At which biaxial strain in the (10-10) plane does the volume per atom of ZnHgSeS (P3m1) come to 23.392 Å³, within 0.080 Å³? Runs with Stillinger-Weber in LAMMPS were made to find out. The set of settings was fixed in advance at -4.5, -3, -1.5 and 0 %, so runs could be made at these values only.

The run at −4.5 % came first and gave 22.847 Å³. Because stretching a crystal usually gives it more volume and the value so far was too low, the setting −3 % was tried next. It gave 23.228 Å³. The direction was right but the step too short. The next run, at 0 %, gave 24.011 Å³. The runs at −3 % and 0 % lay on either side of the target, so −1.5 % came next, with 23.619 Å³. The search ended without a match. The settings −3 % and −1.5 % are neighbours, and their results bracketed 23.392 Å³, yet both fell outside the tolerance. The nearest was −3 %, at 23.228 Å³. Linear interpolation between them placed the target at about −2.4 %.